Determination of the isotropic strain at which ZrSe2 (CdI2 type) attains a target shortest interatomic distance

The aim is to find the isotropic strain at which the shortest interatomic distance of ZrSe2 (CdI2 type) equals 2.691 Å to within 0.003 Å. Calculations were performed with PBEsol in the unnamed plane-wave code. The computed settings are restricted to -2.11, -1.31, 0, +1.22, +1.47 and +4.22 %.

Starting at 0 %, the calculation gives 2.656 Å. The value obtained so far is too low, and stretching the lattice lengthens the bonds. The search therefore moved to +4.22 %, where the result is 2.693 Å. This meets the target within the tolerance, so the search terminates.